The aim was a uniaxial stress of 1.326 GPa for PbTeO3 (P2_1/m), within 0.100 GPa, by adjusting the strain along [010] under uniaxial stress. All runs were r2SCAN calculations in VASP. I should mention that I'm limited to -2, -1, +1 and +2 %, and runs at any other setting aren't possible.

At −2 %, the starting point, the result was −1.498 GPa. So far the value had come out too low. As more stretching needs more tensile stress, the sensible next step was +1 %, and that run gave 0.676 GPa. A linear estimate from the last two points puts the target at roughly +1.9 %, so the next run was at +2 %, the closest available setting, giving 1.270 GPa. That falls within the tolerance, so no further runs were needed.